The aim here is to find the biaxial strain in the (110) plane at which CdS (zinc blende) has a mean nearest-neighbour distance of 2.5270 Å, within 0.0008 Å, using PBEsol calculations in Quantum ESPRESSO 7.5. The permitted settings are fixed at 0, +0.75, +1.5 and +2.25 %, and no other values can be requested.

At 0 %, the initial run yields 2.5215 Å. At this point the result is too low. It is known that stretching a crystal usually moves its atoms apart, so the search moves to +1.5 %, obtaining 2.5316 Å. Drawing a straight line through the two most recent points suggests about +0.82 %. The closest setting that can be used is +0.75 %, yielding 2.5265 Å. This lies within the tolerance, so the search ends.

The following table records each of the runs in turn, from first to last.

\begin{tabular}{lr}
\hline
strain (\%) & mean nearest-neighbour distance (Å) \\
\hline
0 & 2.5215 \\
1.5 & 2.5316 \\
0.75 & 2.5265 \\
\hline
\end{tabular}